A series of HSE06@PBE calculations with GPAW was used to identify the strain along [001] under uniaxial stress at which the minimum direct gap of ZnCd3S4 (Cm) comes to 2.24 eV, within 0.01 eV. Structural relaxation had been carried out beforehand using PBEsol. Calculations are available only at the following settings: 0, +1, +2 and +3 %.

At +3 %, the calculation gives 2.20 eV.

The first run used the extreme setting and returned a value that was too low. This left settings on a single side of it, of which +2 % was tried next. The result was 2.24 eV. The result is within the tolerance, so no further runs were required.